A wanted ionisation energy for BeSnAs2 (I-42d) by adjusting the thickness of a film with (110) faces

The question is which thickness of a film with (110) faces gives BeSnAs2 (I-42d) an ionisation energy of 5.376 eV, with a tolerance of 0.010 eV. r2SCAN calculations in the unnamed code settle it. Runs are restricted to 4, 7.9, 11.9 and 15.8 Å, and the search is confined to these settings.

The first run, at 15.8 Å, gives 5.122 eV. The first run used the setting at one end of the range, and its result was too low. Only settings on one side remain, so the next run used 7.9 Å, which gave 5.195 eV.

The last step went the right way but not far enough, so 4 Å comes next. It gives 5.370 eV. This is within the tolerance. The search is complete after three runs.